A formation energy of −3.0831 eV/atom, within 0.0700 eV/atom, is sought among 10 crystals of three elements. Candidates are calculated one after another with vdW-DF-C09 in SIESTA 5.4.2.

The mean atomic mass is already available for each candidate. It is shown in the table.

```
candidate	mean atomic mass (u)
MgGeN2 (R-3m)	31
Sn5Te4S (I4/mmm)	114
TaNbN2 (P-6m2)	75
CaTiN2 (I-42d)	29
In5As2P3 (R3m)	82
SnPbO3 (cubic perovskite)	75
LiScO2 (P6_3/mmc)	21
ScRuGe (P-62m)	73
TaCuO3 (R-3c)	58
LuVS4 (I4_1/amd)	59
```

Earlier results for crystals of three elements suggest a rule. A higher mean atomic mass mostly comes with a higher formation energy. Candidates were chosen with this in mind. The first calculation, for LuVS4, gives −1.3693 eV/atom. This exceeds the target. LiScO2 is chosen next, since its mean atomic mass of 21 u is lower. The result is −3.0997 eV/atom. This is the crystal that was looked for. No further crystals were checked.